## Biaxial strain in the (001) plane as a control on the density of GeSn (zinc blende)

This search targets a density of 5.609 g/cm³, within 0.007 g/cm³, for GeSn (zinc blende). The variable is the biaxial strain in the (001) plane, and MACE-MPA-0 calculations in MACE 0.3.16 supply each value. Only the settings -1.6, -0.8, 0, +0.8 and +1.6 % enter the calculations, so the answer must come from among them.

At −1.6 %, the first calculation yields 5.644 g/cm³.

The current result is too high, and stretching a crystal usually lowers its density. The next run therefore uses −0.8 % and yields 5.612 g/cm³. This meets the target of 5.609 g/cm³ within the tolerance, so no further runs are needed.